Target transverse speed of sound in crystals of space group P-3m1

The question is which of 13 crystals of space group P-3m1 reaches a transverse speed of sound of 6.81 km/s, with a tolerance of 0.10 km/s. Candidates are calculated individually with PBEsol in VASP. The following values of the volume per atom come from earlier calculations on the candidates.

| candidate | volume per atom (Å³) |
|---|---|
| KAu3Se2 | 26.980 |
| Sr3ZrTi2O9 | 12.551 |
| AlGa2N3 | 9.038 |
| SrCd2Sb2 | 29.733 |
| Al2Cu | 14.368 |
| Sc2Ga3InN6 | 10.527 |
| Al3Fe2Ni | 11.464 |
| NiAgSn2 | 19.313 |
| Y3Mg2Zn | 24.763 |
| CuAuSn2 | 20.382 |
| HfMoN2 | 10.665 |
| CaBe2N2 | 9.026 |
| Sc3Ag2Ir | 18.142 |

The candidates are crystals of space group P-3m1. For such crystals of space group P-3m1, earlier results link a larger volume per atom with a lower transverse speed of sound in most cases. The choice relies on this link.

Starting with CuAuSn2, the result is 1.77 km/s. To bring the value up, CaBe2N2 is calculated next, with a smaller volume per atom of 9.026 Å³. It yields 6.79 km/s. The result matches the target of 6.81 km/s within the tolerance, so this crystal is the one sought.